**Screening crystals of four elements for a target minimum direct gap**

This search aimed to find, among 8 crystals of four elements, one whose minimum direct gap came within 0.20 eV of 1.51 eV. Each candidate was calculated in turn with PBE0 using VASP 6.6.1. The crystal structures had been relaxed with r2SCAN before these calculations were made.

The mean atomic mass of each candidate was already known and is listed in the following table.

```
candidate              mean atomic mass (u)
Ba2TiPbO6 (Pmm2)                      62.57
CdSiSbAs (I2_12_12_1)                 84.29
Pb4Te2SeS (P3m1)                     149.38
La2YAl3O9 (P-3m1)                     39.44
ZrHfSi2O8 (P2)                        37.82
GaInTeS2 (Imm2)                       75.25
AlGaIn4Sb6 (Cm)                      107.21
Hf2GeSnO8 (Immm)                      56.36
```

For crystals of four elements, a higher mean atomic mass had mostly coincided with a smaller minimum direct gap in earlier results, so candidates were selected with this in mind. Starting with La2YAl3O9, the minimum direct gap was found to be 5.75 eV. The result was too high. A candidate with a higher mean atomic mass was therefore chosen, AlGaIn4Sb6 at 107.21 u, and it gave 1.10 eV. The value fell short of the target, and CdSiSbAs, whose mean atomic mass of 84.29 u was lower, was calculated next. It gave 1.39 eV. This crystal met the target within the tolerance, which concluded the search after three runs.